### Formation energy across crystals of space group C2/m: locating a wanted value

Our target is a formation energy of -1.45 eV/atom, with a tolerance of 0.10 eV/atom, somewhere among 13 crystals of space group C2/m. We calculate the candidates one by one with LDA in CP2K.

Each candidate's mean atomic mass is known in advance. The values are:

```
candidate   mean atomic mass (u)
CdSe3N                     72.67
CsLaNi4As4                 80.63
TiO2                       26.62
ScInCu2O4                  43.86
Ga3In5                     97.91
HgSe3N                     90.30
Sb4Te3Se3                 110.68
Al8CoNi3                   37.57
Sc2AlN3                    26.49
Sc4GeO8                    29.27
ZnSe3N                     63.26
Ge4Te3Se                   94.04
GaInCu2O4                  46.95
```

The search is guided by a trend seen in earlier results for crystals of space group C2/m. Those with a higher mean atomic mass mostly also have a higher formation energy.

First up is TiO2, with a result of -3.40 eV/atom.

Too low, so we choose a higher mean atomic mass. The next candidate is CdSe3N (72.67 u), which gives 0.23 eV/atom.

From a straight line through the last two points, the target should lie near a mean atomic mass of 51.36 u. Among the remaining candidates, GaInCu2O4 (46.95 u) is closest, and it yields -1.39 eV/atom.

This is the crystal the search was looking for.